The formation energy of In2O3 (Pbcn) should reach −3.70 eV/atom, within 0.10 eV/atom. The share of In replaced by Y needed for this is found by MACE-MPA-0 calculations in MACE. Runs can be made at 0, 25, 62.5, 75 and 100 % and at no other settings.

The run at 62.5 % comes first and gives −2.91 eV/atom.

The value is too high. With a single run the direction is unclear, so a second run is made at 0 %. It gives −1.70 eV/atom.

The wrong direction was taken. On the other side, 75 % gives −3.15 eV/atom.

The last step went the right way but not far enough, so 100 % is next. It gives −3.64 eV/atom.

With the target of −3.70 eV/atom met within tolerance, no further run is needed. The search took four runs.